# Selecting among germanium-doped crystals by substitution energy

Using r2SCAN in VASP 6.6.1, we calculate the substitution energy of 12 germanium-doped crystals one by one until a value of 4.3 eV, within 0.2 eV, is found.

Earlier calculations provide the distance to the site's neighbours of each candidate, listed as follows.

```
candidate,crystal structure,defect,mean distance to neighbours (Å)
MgNi2Sb,Heusler,"Ge-doped, cell of 32 atoms",2.51
TaC,rock salt,"Ge-doped, cell of 54 atoms",2.44
Ga4SbAsP2,Amm2,"Ge-doped, cell of 32 atoms",2.45
GaB5As3P3,P3m1,"Ge-doped, cell of 36 atoms",2.33
AlSb,zinc blende,"Ge-doped, cell of 32 atoms",2.48
Ti3Al,P6_3/mmc,"Ge-doped, cell of 24 atoms",2.84
TiO2,Fd-3m,"Ge-doped, cell of 24 atoms",1.74
Mo3Si,Pm-3n,"Ge-doped, cell of 32 atoms",2.76
Ga2InBi2Sb,P3m1,"Ge-doped, cell of 24 atoms",2.81
ZrCuSiAs,P4/nmm,"Ge-doped, cell of 32 atoms",2.62
Hf2GaSb3,P-4m2,"Ge-doped, cell of 24 atoms",2.87
Al2GaSb3,I-4m2,"Ge-doped, cell of 30 atoms",2.48
```

Among germanium-doped crystals, a larger distance to the site's neighbours mostly goes with a lower substitution energy, according to earlier results. The search uses this trend.

We start with Ge-doped Ti3Al, which gives -0.6 eV.

Since the result falls short of the target, the next candidate has a smaller distance to the site's neighbours. This is Ge-doped TiO2 (1.74 Å), which gives 4.4 eV.

Ge-doped TiO2 gives 4.4 eV, which meets the target, and the search ends.